Target: a mean nearest-neighbour distance of 2.4321 Å for CoMo (P4/mmm), within 0.0050 Å. Calculations with PBEsol in the unnamed plane-wave code search over thickness of a film with (101) faces. Only the settings 4.3, 8.5, 12.8 and 17 Å are available for runs.

Starting at 12.8 Å gives 2.5270 Å. Too high so far. With a single run the direction is unknown, so 17 Å is tried next: 2.5442 Å. The last step went the wrong way, so 4.3 Å, on the other side, is next. It gives 2.4343 Å. This is within tolerance of the target, 2.4321 Å, and the search ends after three runs.